The aim is to find the share of Sb replaced by As at which the mean nearest-neighbour distance of SrZn2Sb2 (P-3m1) reaches 2.805 Å, within 0.009 Å. Calculations with PBEsol in VASP answer this. Only the settings 0, 16.7, 66.7, 83.3 and 100 % were available for the runs.

We begin at 83.3 %. The result is 2.641 Å. The target is higher than this. A second point at 16.7 % is taken to find the direction. It returns 2.735 Å. The result moved toward the target but fell short. We continue to 0 %. This gives 2.810 Å. With 2.810 Å at 0 %, the target is met. Three runs were needed in all.

Each run mentioned so far appears in the table below. Rows follow the order in which the runs were made.

```
share replaced (%)	mean nearest-neighbour distance (Å)
83.3	2.641
16.7	2.735
0	2.810
```